**Finding a crystal with a chosen maximum gap near the Fermi level among point defects in crystals that contain germanium**

For a set of 11 point defects in crystals that contain germanium, the task is to find one with a maximum gap near the Fermi level of 2.04 eV, within 0.10 eV. Candidates are calculated one by one with r2SCAN+D3(BJ) in the unnamed code. The table below lists the distance to the site's neighbours of every candidate, taken from earlier calculations.

```
candidate  crystal structure                      defect  mean distance to neighbours (Å)
MgGeN2                Pna2_1   B-doped, cell of 32 atoms                             1.61
MgGeP2                 I-42d  In-doped, cell of 40 atoms                             2.56
GeO2                P4_2/mnm  Se-doped, cell of 48 atoms                             1.99
MgGeO3                   R-3  Au-doped, cell of 40 atoms                             2.27
GeS2                P4_2/nmc  Te-doped, cell of 24 atoms                             2.54
BaGeB2O6                 R-3                    12.5% Al                             1.75
ZnGeN2                Pna2_1  Si-doped, cell of 32 atoms                             2.25
Ge                   diamond  Ta-doped, cell of 32 atoms                             2.52
Mg2SiGeN4               P2_1  Al-doped, cell of 32 atoms                             1.91
SiGeSn2O8               Imm2  Al-doped, cell of 48 atoms                             1.91
Cd2SiGeO6                 R3  Sb-doped, cell of 40 atoms                             2.00
```

The next candidate was chosen using a trend from earlier results for point defects in crystals that contain germanium: a larger distance to the site's neighbours mostly goes with a smaller maximum gap near the Fermi level. Se-doped GeO2 is calculated first, with a result of 2.21 eV. Because this is too high, we move to a larger distance to the site's neighbours and calculate Sb-doped Cd2SiGeO6, whose distance to the site's neighbours is 2.00 Å. This gives 2.27 eV. The result for Sb-doped Cd2SiGeO6 moved away from the target, against the rule of thumb, so the distance to the site's neighbours is not all that counts. The search continues. Since the value is too high, the next candidate is Au-doped MgGeO3, with a larger distance to the site's neighbours of 2.27 Å. Its result is 2.10 eV. The search stopped here, since this crystal gives the required value within the tolerance.